The aim is to find which of 8 crystals of space group R3m has a band gap of 0.4 eV, within 0.1 eV. The band gap is calculated for one candidate at a time with optB88-vdW in Quantum ESPRESSO 7.5.

The volume per atom of each candidate, known from earlier calculations, is listed in the following table.

| candidate | volume per atom (Å³) |
|---|---|
| LiInTe2 | 33.147 |
| LiGaTe2 | 30.080 |
| LiYTe2 | 36.702 |
| RbClO3 | 17.067 |
| SbAsTeSe2 | 27.317 |
| RbIO3 | 18.424 |
| BiSbTeSe2 | 30.459 |
| RbBrO3 | 17.804 |

The choice was guided by a trend found in earlier results for crystals of space group R3m: where the volume per atom is larger, the band gap is mostly smaller.

The search begins with LiInTe2, which gives 0.0 eV. The result lies below the target, so BiSbTeSe2, whose volume per atom is smaller at 30.459 Å³, is calculated next. It yields 0.4 eV. As the result lies within the tolerance, the search ended with this crystal.